# Finding the pressure that gives TiN (rock salt) a chosen lattice parameter a

We want the pressure that brings the lattice parameter a of TiN (rock salt) to 4.2062 Å, to within 0.0050 Å. Calculations with MEAM in LAMMPS are used to find it. The available settings are 0, 3, 6 and 12 GPa. Calculations at any other setting cannot be requested.

The search begins with a run at 0 GPa, which gives 4.2420 Å. The current value is too high. Since pressure usually shortens the lattice parameters, the next setting has to lie on the side that corrects this, which is 6 GPa. It gives 4.2166 Å. The result moved toward the target without reaching it, so the next run goes further, to 12 GPa, and gives 4.1932 Å. The search ends without a setting inside the tolerance. The target of 4.2062 Å falls between the results of 6 GPa and 12 GPa, two neighbouring settings, but neither lands close enough. The better of them is 6 GPa, at 4.2166 Å. Linear interpolation between the two results gives about 8.7 GPa for the target.